We search 11 crystals of space group P6_3mc for one with a band gap of 2.098 eV, within 0.080 eV, and calculate each candidate in turn with LDA in FLEUR. The crystal structures used here are relaxed beforehand with r2SCAN. The table lists the mean atomic mass of each candidate, which is already known.

| candidate | mean atomic mass (u) |
|---|---|
| SnC | 65 |
| KSnSb | 93 |
| SiC | 20 |
| TaAlMoC | 79 |
| MoN | 55 |
| TiTaAlC | 67 |
| CaAuSb | 120 |
| ScCdGe | 77 |
| GeC | 42 |
| KGeSb | 78 |
| ZrSiC2 | 36 |

Earlier results for crystals of space group P6_3mc suggest a rule of thumb. If the mean atomic mass is higher, the band gap is mostly smaller, and this steers the search.

1. We start with CaAuSb, which gives 0.000 eV.
2. Too low, so we pick MoN, with a lower mean atomic mass of 55 u, and get 0.000 eV.
3. This is too low, so we move to a crystal with a lower mean atomic mass: SiC, with 20 u. It gives 2.172 eV.

This is the crystal we look for, and no further candidates are needed.